Here I look among 10 films that contain nickel for one with a surface energy of 1.221 J/m² within 0.060 J/m², calculating each candidate in turn with PW91 in SIESTA 5.4.2. The table below shows the mean nearest-neighbour distance for every candidate, taken from earlier calculations.

| candidate | crystal structure | film | mean nearest-neighbour distance (Å) |
|---|---|---|---|
| Co2NiIr(110) | Pmmm | 8.4 Å | 2.49 |
| ZrNi(110) | Cmcm | 9.4 Å | 2.59 |
| Ni3Mo(100) | Pmmn | 6.4 Å | 2.49 |
| Ni2CuIr(110) | Pmmm | 6.3 Å | 2.52 |
| NiSi(001) | P2_13 | 6.7 Å | 2.33 |
| Li2NiAuO4(100) | I-4m2 | 10.8 Å | 1.99 |
| NiIrGe2(010) | P2_1/m | 3.6 Å | 2.39 |
| Al3Ni2(0001) | P-3m1 | 14.7 Å | 2.45 |
| NiW(110) | P4/mmm | 11.3 Å | 2.58 |
| NiCu2(001) | I4/mmm | 10.6 Å | 2.50 |

Earlier results for films that contain nickel show that those with a larger mean nearest-neighbour distance mostly have a higher surface energy. I use this to choose the next candidate. For ZrNi(110), my first candidate, I obtain 2.147 J/m². The value is too high, so the next candidate is NiIrGe2(010), with a smaller mean nearest-neighbour distance of 2.39 Å. It yields 1.226 J/m². The result is within the tolerance, so this is the crystal I wanted.